We search for the share of Al replaced by Ga that brings the band gap of AlAs (zinc blende) to 0.49 eV ± 0.07 eV. All runs use PBE in VASP 6.6.1. The available settings are 0, 25, 50, 75 and 100 %. No other settings can be run.

First run: 25 %, giving 1.02 eV. The value is above the target. To find the direction, we run at 50 % and get 0.85 eV. The last step went the right way but not far enough. The next run is at 100 %. It gives 0.15 eV. A straight line through the last two runs reaches the target at about 76 %. The nearest available setting is 75 %. It gives 0.53 eV. The target is met within the tolerance, and the search is complete.